The share of Te replaced by Se at which the mean nearest-neighbour distance of Te (P3_121) comes to 2.430 Å, within 0.009 Å, is sought. Calculations were performed with PET-OMat-S+D3(BJ) in UPET 0.3.1. No settings other than 0, 33.3, 50, 91.7 and 100 % were considered in the calculations.

The first run, at 0 %, gives 2.887 Å. The extreme setting used first gave too high a value. Consequently, only the settings on one side were left to be tried, and the run with 50 % followed, yielding 2.597 Å.

A linear estimate through the last two results gives about 78.8 %. The closest available setting, 91.7 %, is used next and yields 2.455 Å. The target is estimated at about 99.0 % by a straight line through the two latest runs. The nearest setting that can be used is 100 %, and it gives 2.432 Å. This value lies within the tolerance, so the search was concluded after four runs.